Tuning the minimum direct gap of Cs2ZrI3Br3 (R3m) by biaxial strain in the (0001) plane

Target: a minimum direct gap of 2.063 eV ± 0.006 eV for Cs2ZrI3Br3 (R3m). Parameter varied: biaxial strain in the (0001) plane. Method: WC, GPAW. Before these calculations, all structures were relaxed with r2SCAN. The available settings are limited to 0, +1, +2 and +3 %, and each run uses one of these.

The first run is made at 0 % and gives 1.984 eV. Since the result at the extreme setting was already too low, the search continues on the one remaining side with +1 %, which gives 2.027 eV. Drawing a straight line through the two latest results puts the target near +1.8 %, so the next run is at +2 %. It gives 2.067 eV. This meets the target of 2.063 eV within the tolerance, and the search stops here.